Searching among crystals that contain magnesium for a crystal with a chosen transverse speed of sound

This search looks among 15 crystals that contain magnesium for a transverse speed of sound of 1.76 km/s within 0.05 km/s. Each candidate is calculated in turn with PET-OMat-S in UPET.

Each candidate's volume per atom, taken from earlier calculations, appears in the following table.

| candidate | structure | volume per atom (Å³) |
|---|---|---|
| CsMgF3 | cubic perovskite | 15.40 |
| Sr2CaMgCu4Sb4 | C2/m | 23.78 |
| CaMgGe | half-Heusler | 26.15 |
| LaPr3Mg8 | P-4m2 | 27.69 |
| Mg7Te5Se2 | R3m | 32.27 |
| MgAg3 | Cu3Au type | 17.95 |
| Mg2Ni | I4/mcm | 17.08 |
| Li2Y2MgSn | P-6m2 | 24.35 |
| Mg2Cd2TeSe3 | R3m | 30.13 |
| MgGeN2 | R3m | 12.32 |
| MgSnBiP | I2_12_12_1 | 31.23 |
| MgCd2Se2S | P-3m1 | 21.83 |
| Mg3Cu3P4 | P-43m | 18.02 |
| MgZnCd2Te3Se | Pm | 32.33 |
| MgZnCd2Te4 | Ama2 | 34.12 |

For crystals that contain magnesium, earlier results indicate that transverse speed of sound mostly falls where volume per atom is larger. The search uses this to pick candidates.

A first calculation on MgSnBiP yields 1.82 km/s. Since the result is too high, Mg7Te5Se2 is chosen next for its larger volume per atom of 32.27 Å³, and it gives 1.86 km/s. Contrary to the rule of thumb, the value for Mg7Te5Se2 lies further off, so volume per atom does not settle everything. The search goes on from here. Since the result is too high, MgZnCd2Te4 is chosen next for its larger volume per atom of 34.12 Å³, and it gives 1.70 km/s. Next, MgZnCd2Te3Se is chosen, since its volume per atom of 32.33 Å³ lies nearest to the 33.43 Å³ given by a straight line through the last two results. It gives 1.75 km/s. Being within the tolerance, this crystal concludes the search.